### Finding the share of Y replaced by In that gives YN (rock salt) the wanted density

This memo tracks a search on YN (rock salt). The share of Y replaced by In is varied until the density is 7.03 g/cm³ within 0.10 g/cm³. All runs use PBEsol in VASP. The calculations cover 0, 25, 50, 75 and 100 %. No other settings are available.

At 75 %, the first calculation gives 7.76 g/cm³.
Too high, and one point cannot show the trend. Second run at 50 %: 7.09 g/cm³.
The target was 7.03 g/cm³. This result is within the tolerance, so the search stops.